At which strain along [0001] under uniaxial stress does the band gap of Al5As2P3 (R3m) reach 1.19 eV, within 0.01 eV? Calculations with PBEsol in ABINIT 10.8.3 answer this. These calculations start from structures already relaxed with PBE. The settings available for runs are -1, 0, +1 and +2 %, and no others.

The search begins with a run at -1 %, which gives 1.22 eV.

The first run sat at the edge of the available settings. Its value came out too high. All remaining candidates lie on one side, and 0 % is next. It yields 1.19 eV.

This falls within the tolerance of the target value, 1.19 eV. The search ends after two runs.